### Tuning the density of HfW3S4O4 (Cmmm) by changing the biaxial strain in the (001) plane

For HfW3S4O4 (Cmmm), we looked for the biaxial strain in the (001) plane at which the density was 8.23 g/cm³, give or take 0.01 g/cm³. We ran PBE in VASP at one setting after another. We restricted ourselves to -1.5, -0.75, 0, +0.75 and +1.5 %, because no calculations could be carried out at any other setting.

At 0 %, the first calculation gave 8.38 g/cm³.

We were too high at this stage. Since stretching a crystal usually lowers its density, we moved to +1.5 %, on the side that should correct this. That run gave 8.23 g/cm³. This met the target of 8.23 g/cm³ within the tolerance, so we stopped.